Which of the crystals that contain ruthenium reaches the wanted density of states near the Fermi level

This section describes a search among 14 crystals that contain ruthenium for a density of states near the Fermi level of 0.47 states/eV per atom, within a tolerance of 0.03 states/eV per atom. Each candidate was calculated in turn with rSCAN as implemented in VASP. All structures were taken from an earlier relaxation with r2SCAN.

The table below lists the mean atomic mass of each candidate, which is already known.

```
candidate    structure  mean atomic mass (u)
RuMo3           P2_1/m                 97.23
Ru2Mo2P3C         P3m1                 62.37
RhRu2             Cmcm                101.68
Ti4Ru2CN         P-3m1                 52.45
Ti4Co4NiRu      P4/mmm                 58.70
CoRu         NiAs type                 80.00
Al3RhRu2          Cmmm                 64.33
Al3CuRu2          Cmmm                 57.77
Al4Ir2Ru2Mo       P3m1                 87.83
FeRuBi2O6         R-3m                 67.09
Sr2RuS2O2         Imm2                 53.20
Ru2N            rutile                 72.05
TiCo3Ru3Mo        P4mm                 77.98
Al3NiRu2          Cmmm                 56.96
```

The choice is guided by earlier results for crystals that contain ruthenium: those with a higher mean atomic mass mostly also have a higher density of states near the Fermi level. A first calculation for Ti4Co4NiRu gives 0.91 states/eV per atom. The value lies above the target. A crystal with a lower mean atomic mass is therefore next: Ti4Ru2CN, whose mean atomic mass is 52.45 u. It gives 0.47 states/eV per atom. This crystal therefore meets the requirement, and no further candidates need to be calculated.